Here is how I found the biaxial strain in the (001) plane at which PtSn4 (Ccce) has a density of 9.54 g/cm³, to within 0.02 g/cm³. All runs were done with LDA in VASP. The settings open to us are -1.5, -0.75, 0, +0.75 and +1.5 %, and no other values can be run.

To begin with I tried −1.5 %, which gave 9.90 g/cm³. The value so far was too high, and since stretching a crystal usually lowers its density, the next setting had to lie on the side that corrects this. I chose −0.75 %, which gave 9.79 g/cm³. From a linear estimate based on the last two runs, the target should lie near +0.95 %, so I went to the nearest available setting, +0.75 %, and got 9.62 g/cm³. Drawing a straight line through the last two results puts the target at roughly +1.46 %. The closest setting I could use was +1.5 %, and there the result was 9.53 g/cm³. Since this lies within the tolerance, the search was complete after four runs.